A search was made for the share of Se replaced by Bi at which the density of states near the Fermi level of ZrTiSe4 (P2/m) equals 0.17 states/eV per atom to within 0.02 states/eV per atom, using r2SCAN+D3(BJ) as implemented in the unnamed plane-wave code. Calculations are available only at 0, 6.25, 12.5 and 25 %, so the search is confined to these settings.

The value obtained at 12.5 %, the starting point, is 0.39 states/eV per atom.

This is too high, and a single run does not show in which direction to move, so a second calculation is made at 6.25 %. It gives 0.33 states/eV per atom.

A further step in the same direction, to 0 %, yields 0.18 states/eV per atom.

That result falls within the tolerance, which brought the search to an end.